We want to know at which strain along [100] under uniaxial stress the minimum direct gap of Cd4TeSe2S (Pmm2) comes to 0.93 eV, allowing a deviation of 0.01 eV. Calculations with HSE06@PBE in GPAW give the answer. Before these calculations, the structures had been relaxed with another method, r2SCAN. You may choose only among -3, -1.5, 0, +1.5 and +3 %, since no other settings can be run.

The search begins with a run at 0 %, which gives 1.09 eV. The result lies too high. One point alone does not show the trend, so we add a run at -1.5 %, which yields 1.02 eV. From the last two runs, a linear estimate gives about -3.4 %. The run at -3 %, the nearest setting available, yields 0.93 eV. This meets the tolerance, and the search finishes.